The aim is to identify, from 10 crystals of three elements, a crystal whose density equals 9.30 g/cm³ with a tolerance of 0.20 g/cm³. Candidates are calculated one after another with r2SCAN in GPAW 26.7.0.

The mean atomic mass, already known for every candidate, is listed below.

| candidate | structure | mean atomic mass (u) |
|---|---|---|
| TaAsP | C2/m | 95.6 |
| NiPdSi2 | P2_1 | 55.3 |
| TiTaSi2 | Pmm2 | 71.2 |
| Nb2MoB6 | R-3m | 38.5 |
| CaPd2P2 | I4/mmm | 63.0 |
| GeBi2Te4 | I-4m2 | 143.0 |
| Si3SnC4 | P-43m | 31.4 |
| VRh2Sn | I4/mmm | 93.9 |
| HfV2H4 | I4_1/a | 40.6 |
| Os2Bi2O7 | Fd-3m | 82.8 |

The choice of candidates is guided by the observation, from earlier results for crystals of three elements, that a higher mean atomic mass tends to coincide with a higher density.

Si3SnC4 is calculated first and gives 4.48 g/cm³.

With the value too low, a higher mean atomic mass is sought, and TaAsP (95.6 u) is selected. It returns 9.28 g/cm³.

The target is reproduced within the tolerance, and this crystal is accordingly selected.